We want the share of Cu replaced by Ag at which the lattice parameter b of Cu3Rh (Cmmm) comes to 7.9141 Å, give or take 0.0300 Å. Calculations with PBEsol in VASP 6.6.1 should tell us. For this study, runs are limited to 0, 33.3, 66.7 and 100 %, with nothing in between.

We start at 66.7 % and get 7.8568 Å.

Too low so far. One run is not enough to know which way to go, so a second one at 100 % follows, giving 7.9986 Å. Between 66.7 % and 100 % the result crosses 7.9141 Å, but there is no setting in between, and neither end is close enough. We report 66.7 %, which gives 7.8568 Å. A linear estimate places the target near 80 %.